The question addressed is at which pressure the mean nearest-neighbour distance of SrHfO3 (cubic perovskite) comes to 2.2025 Å, within 0.0030 Å. It is answered with PBEsol calculations in GPAW. Only the settings 0, 2, 4 and 8 GPa are available for runs.

The search is started at 0 GPa, where 2.2278 Å is obtained. The value obtained so far is too high. Since pressure usually brings the atoms closer together, 2 GPa was run next, and 2.2195 Å was obtained. From a straight line through the two most recent results, the target is expected near 6.1 GPa. At 8 GPa, the closest available setting, 2.1969 Å is obtained. Since the target falls between the values at 2 GPa and 8 GPa, the next run is made at 4 GPa, between them. It gives 2.2116 Å. Between the adjacent settings 4 GPa and 8 GPa the result passes 2.2025 Å, but neither run is within the tolerance. The search therefore ends with no setting found. 2.1969 Å, for 8 GPa, is the closest value, and a straight line between the two results reaches 2.2025 Å at about 6.5 GPa.